Searching crystals of space group P3m1 that contain arsenic for a wanted band gap

Here the candidates are 11 crystals of space group P3m1 that contain arsenic, and the target is a band gap of 0.895 eV within 0.040 eV. We compute it with RPBE in GPAW for one crystal at a time.

The table below lists the mean nearest-neighbour distance for each candidate, taken from earlier calculations.

| candidate | mean nearest-neighbour distance (Å) |
|---|---|
| GaInAs2 | 2.57 |
| Al3As2P | 2.45 |
| AlInAsP | 2.48 |
| Ga2SbAs | 2.58 |
| In2SbAs | 2.76 |
| Al2InAs3 | 2.53 |
| InBAs2 | 2.27 |
| Al2SbAs | 2.56 |
| Al5InAs6 | 2.51 |
| Al2GaAs3 | 2.50 |
| TiInAs2 | 2.58 |

Previous results for crystals of space group P3m1 that contain arsenic indicate that the band gap is mostly smaller when the mean nearest-neighbour distance is larger. That helps us choose among the candidates.

Starting with Al2SbAs, we find a band gap of 0.291 eV.

The result is below target, so Al3As2P, with a smaller mean nearest-neighbour distance of 2.45 Å, is next. It gives 1.541 eV.

A straight line through the last two results puts the target at a mean nearest-neighbour distance of about 2.51 Å. Of the crystals left, Al5InAs6 comes nearest (2.51 Å), and it gives 0.870 eV.

That makes it the crystal we set out to find.